The aim was to find which of 9 crystals of space group I-4m2 that contain tellurium has a formation energy of -0.178 eV/atom, within 0.030 eV/atom. Candidates were calculated one after another using PBEsol in VASP.

The mean nearest-neighbour distance of each candidate is known from earlier calculations and is listed below.

```
candidate	mean nearest-neighbour distance (Å)
GeSb2Te2S2	2.7671
MgScTe2I	2.8216
Mg5Te3Se2	2.6707
GaPbBiTe4	2.9117
Cd3TeS2	2.5868
Cd5Te4Se	2.7647
Zn5Te4Se	2.5798
MgHg2Te2Se	2.7343
InGeSbTe4	2.9531
```

The search is guided by a trend seen in earlier results for crystals of space group I-4m2 that contain tellurium. In these, a larger mean nearest-neighbour distance is mostly accompanied by a higher formation energy.

Mg5Te3Se2 was calculated first and gave a formation energy of -0.963 eV/atom. The last result fell short of the target. We therefore moved to a larger mean nearest-neighbour distance and calculated InGeSbTe4 (2.9531 Å), obtaining -0.058 eV/atom. From the last two results, a linear estimate puts the target at a mean nearest-neighbour distance of roughly 2.9157 Å. Among those left, GaPbBiTe4 is nearest with 2.9117 Å. It yielded -0.062 eV/atom. With the result above the target, we turned to MgScTe2I, whose mean nearest-neighbour distance of 2.8216 Å is smaller. It yielded -0.879 eV/atom. The search ended without a match. Given the results so far and the rule that guided the search, the wanted crystal should have a mean nearest-neighbour distance between 2.8216 Å and 2.9117 Å. None of the untried candidates falls within this interval. The closest result was that of GaPbBiTe4, at -0.062 eV/atom.